Target for this search: a Debye temperature of 537 K, within 20 K, among 11 crystals of two elements. The candidates are calculated one by one with PBEsol in VASP.

The candidates and their mean nearest-neighbour distance, as obtained in earlier calculations, are as follows.

```
candidate    structure  mean nearest-neighbour distance (Å)
BeCu         CsCl type                               2.3078
VAs          NiAs type                               2.4738
AlCu              Pmmn                               2.4901
SnC        zinc blende                               2.1799
TiO2            P2_1/c                               1.9136
Nb3Si            Pm-3n                               2.6042
Al2Fe           I4/mmm                               2.4670
Cu3Ir       Cu3Au type                               2.5779
AgMo3       Cu3Au type                               2.7918
CaPd         CsCl type                               3.0059
CrB           I4_1/amd                               1.9531
```

Previous results for crystals of two elements point to an opposing tendency, namely that a larger mean nearest-neighbour distance mostly accompanies a lower Debye temperature. This informs the choice.

The search began with CaPd. Its Debye temperature came out as 231 K. The result falls short of the target. The next candidate is therefore Cu3Ir, whose mean nearest-neighbour distance is smaller at 2.5779 Å. Its result was 328 K. As the value is too low, the search moved to a smaller mean nearest-neighbour distance, choosing BeCu (2.3078 Å). The calculation gave 542 K. The result matches the target of 537 K, so this is the crystal that was looked for. The search took three runs.